The search described here concerns the biaxial strain in the (001) plane at which the strain normal to the plane of TiSi2C3 (I-4m2) attains -0.76 %, allowing a deviation of 0.20 %. It relies on calculations with r2SCAN, run in the unnamed code. Calculations can be performed only at the following settings: -2, -1, +1 and +2 %.

An initial calculation at -2 % yields 1.53 %. The result so far is too high. The relation that a crystal that is stretched in a plane usually gets thinner across it determines the side on which the search continues, and the calculation at -1 % yields 0.78 %. A linear estimate based on the last two results places the target near +1.1 %. The run is therefore made at +1 %, the closest available setting, and yields -0.80 %. This value lies within the tolerance, and the search concludes.